Using PBE in GPAW 26.7.0, we search for the biaxial strain in the (110) plane at which the minimum direct gap of SiGeO4 (I-4) equals 4.62 eV within 0.01 eV. Runs are possible only at -1.5, -0.75, 0, +0.75 and +1.5 %.

The first run, at 0 %, gives 4.56 eV. This is too low, and one run does not show which way to go, so a second run follows at +0.75 %. It gives 4.51 eV.

A straight line through the last two results meets the target at about -0.90 %, so we run at the nearest available setting, -0.75 %, and get 4.59 eV. The last two runs, joined by a straight line, point to about -1.31 %. The nearest setting available is -1.5 %, which gives 4.62 eV. This is close enough to the target, and the search ends after four runs.